We searched 13 crystals that contain aluminium for a minimum direct gap of 3.15 eV (tolerance 0.20 eV), calculating one candidate after another with vdW-DF in SIESTA. Before the calculations, the structures were relaxed using PBE.

The table lists the known mean atomic mass of every candidate.

| candidate | mean atomic mass (u) |
|---|---|
| ScAlO3 (I4/mcm) | 23.99 |
| AlInO3 (R-3c) | 37.96 |
| Al3InO6 (Cm) | 29.18 |
| AlBiO3 (R3m) | 56.79 |
| YAl3O6 (C2/m) | 26.58 |
| Al5Ga2AsN8 (P-42m) | 28.83 |
| AlGa4As5 (Cm) | 68.05 |
| Mg3Al2N4 (C2/c) | 20.32 |
| LuAlO3 (I4/mcm) | 49.99 |
| Al2AsP (Cm) | 39.96 |
| Sc2AlIn3N6 (P2/m) | 45.45 |
| Al2O3 (R-3c) | 20.39 |
| LaTa2AlS8 (Cm) | 65.36 |

Among earlier results for crystals that contain aluminium, those with a higher mean atomic mass mostly have a smaller minimum direct gap, which guides the choice here. We began with Al2O3, which gives 6.04 eV. Too high. A higher mean atomic mass should help, so LuAlO3 (49.99 u) comes next, giving 4.19 eV. Linearly, the target should lie at a mean atomic mass of about 66.63 u. The nearest remaining crystal is LaTa2AlS8 (65.36 u), which gives 1.03 eV. From the last two runs, a linear estimate points to a mean atomic mass of about 55.05 u. AlBiO3, with 56.79 u, is closest among the rest and yields 3.13 eV. This is the crystal sought, so the search ends here.